The aim is to identify the pressure for which the mean nearest-neighbour distance of Si2SnCO8 (P3m1) equals 1.526 Å to within 0.001 Å. This is addressed by calculations with UPET 0.3.1 at the PET-OMat-S level. Only the settings 0, 1.5, 3, 4.5 and 6 GPa could be sampled in the runs.

Starting at 0 GPa, the calculation yields 1.541 Å. It is known that pressure usually brings the atoms closer together. With the value so far too high, 3 GPa was therefore calculated next, giving 1.530 Å. A straight line through the last two results reaches the target at about 4.1 GPa. The nearest available setting, 4.5 GPa, gives 1.526 Å. With 1.526 Å at 4.5 GPa, the target is met. In total, three runs were required.